### Selecting a crystal by its surface energy from among films with (11-20) faces

The task is to find, among 11 films with (11-20) faces, a crystal with a surface energy of 0.83 J/m², within 0.04 J/m². Candidates are calculated one after another with PBE in VASP.

The table below lists the mean nearest-neighbour distance of every candidate, taken from earlier calculations.

| candidate | crystal structure | film | mean nearest-neighbour distance (Å) |
|---|---|---|---|
| B2SbAs(11-20) | R3m | 3.6 Å | 2.046 |
| MgGaInO4(11-20) | R3m | 8.5 Å | 1.976 |
| AlB2AsP2(11-20) | P3m1 | 5.2 Å | 2.026 |
| CoNi2Si6(11-20) | P-3m1 | 3.8 Å | 2.303 |
| FeCoNi(11-20) | P3m1 | 10.0 Å | 2.386 |
| InCuTe2(11-20) | P3m1 | 4.4 Å | 2.589 |
| SrZn2Sb2(11-20) | P-3m1 | 9.1 Å | 2.812 |
| PtTeSe(11-20) | P3m1 | 9.8 Å | 2.529 |
| MgBeO2(11-20) | P3m1 | 4.5 Å | 1.666 |
| Ge4SnTe4S(11-20) | R3m | 6.3 Å | 2.654 |
| Y2Te2O(11-20) | P-6m2 | 6.0 Å | 2.599 |

For films with (11-20) faces, earlier results indicate that a larger mean nearest-neighbour distance mostly goes with a lower surface energy, and the choice of candidates is guided by this. For InCuTe2(11-20), taken first, the result is 0.18 J/m². The value is below the target, which points to a smaller mean nearest-neighbour distance. Accordingly, B2SbAs(11-20) (mean nearest-neighbour distance 2.046 Å) is calculated and gives 0.85 J/m². With this value the target of 0.83 J/m² is met within the tolerance, and this crystal is taken as the one sought.